The density should be 4.9 g/cm³, within 0.2 g/cm³. Candidates: 12 crystals of space group P4/mmm, calculated in turn with PBE in VASP.

The table lists the mean atomic mass, known beforehand, for each candidate.

\begin{tabular}{lr}
\hline
candidate & mean atomic mass (u) \\
\hline
TlMo4F & 101.20 \\
CrF & 35.50 \\
CaHfO & 78.19 \\
MnCu5 & 62.11 \\
CsYPt2Se4 & 115.98 \\
TaPd2Ge3 & 101.95 \\
Li2B & 8.23 \\
PdGe4 & 79.39 \\
HgSbH4 & 54.40 \\
Ge3Sn2 & 91.06 \\
ScInSbP3 & 62.41 \\
Cd3I & 116.03 \\
\hline
\end{tabular}

Among crystals of space group P4/mmm, a higher mean atomic mass has mostly gone with a higher density in earlier results. The search uses this to pick candidates.

1. First candidate: Cd3I, density 6.4 g/cm³.
2. The result is too high. Moving to a lower mean atomic mass, Ge3Sn2 at 91.06 u gives 6.0 g/cm³.
3. Above target. Next is CaHfO, with a lower mean atomic mass of 78.19 u: 7.2 g/cm³.
4. The rule of thumb fails for CaHfO: its result moved away from the target. So mean atomic mass is not the only factor. The search goes on. To bring the value down, HgSbH4 is chosen for its lower mean atomic mass (54.40 u). Result: 4.9 g/cm³.

HgSbH4 meets the target with 4.9 g/cm³.